Search among crystals that contain aluminium for a specified minimum direct gap

Among 9 crystals that contain aluminium, one is sought whose minimum direct gap equals 2.386 eV to within 0.090 eV. Calculations with LAK in VASP are made for a single candidate at a time.

Earlier calculations give the following values of mean nearest-neighbour distance for the candidates.

```
candidate,mean nearest-neighbour distance (Å)
ScAlN2 (P3m1),1.9475
CaAl2C2 (P-3m1),2.1876
BaZrAl2O6 (P4/mmm),2.0117
ScAlN2 (P4/mmm),2.1697
La2YAlO6 (Fm-3m),2.1072
InAlN2 (R-3m),2.1657
ScAl2GaO6 (P-3m1),1.9100
AlIn4Sb5 (R3m),2.8375
Sc2AlN3 (P-3m1),2.1763
```

Previous results show a tendency, within crystals that contain aluminium, for a larger mean nearest-neighbour distance to go with a smaller minimum direct gap. This informs the order in which candidates are examined. The first candidate is Sc2AlN3, whose minimum direct gap comes out at 2.512 eV. With the value above the target, a candidate with a larger mean nearest-neighbour distance is needed, and CaAl2C2 (2.1876 Å) gives 2.430 eV. This is the crystal that was sought, and the search ends here.